## Adjusting the biaxial strain in the (100) plane to set the volume per atom of Pt7Si4 (Imm2)

We seek the biaxial strain in the (100) plane at which Pt7Si4 (Imm2) has a volume per atom of 14.446 Å³, to within 0.007 Å³, and determine it with PBEsol calculations in Quantum ESPRESSO. Calculations are available only at the following settings: -0.5, 0, +0.5 and +1 %.

Starting at 0 %, we find 14.467 Å³.

It helps here to recall that stretching a crystal usually gives it more volume. The value obtained so far is too high, so the next run uses −0.5 %, on the side this indicates, and yields 14.433 Å³.

Neither −0.5 % nor 0 % gives a result within the tolerance, although the target of 14.446 Å³ lies between them and they are neighbours among the available settings. Of the two, −0.5 % is closer, at 14.433 Å³. Drawing a straight line between the two results, one reaches the target at about −0.31 %.